Which biaxial strain in the (001) plane gives SiGeSn2O8 (Pm) a band gap of 1.392 eV, within 0.020 eV, is the question here, and calculations with PBEsol in VASP settle it. Runs are available at -1.5, -0.75, 0, +0.75 and +1.5 % and at no other settings.

At 0 %, the first calculation yields 1.477 eV.

We need a second point to find the direction, as the result is too high. At +0.75 %, the calculation yields 1.393 eV.

This is within the tolerance of the target value, so the search ends.